Which isotropic strain gives MgS (rock salt) a pressure of 3.61 GPa within 0.50 GPa? Runs with PBE in the unnamed code answer this. Runs are possible only at -3, -2.5, -2, -1.5, -1, -0.5, +0.5, +1, +2, +2.5 and +3 %.

First run at +0.5 % gives −1.07 GPa.

It is known that compressing the lattice raises the pressure. With the value too low, this favours −1 %, which gives 2.38 GPa.

A straight line through the last two results points to about −1.53 %. The nearest setting, −1.5 %, gives 3.68 GPa.

The search is complete after three runs, as this result lies within tolerance.

Runs in chronological order:

| strain (%) | pressure (GPa) |
|---|---|
| 0.5 | −1.07 |
| −1 | 2.38 |
| −1.5 | 3.68 |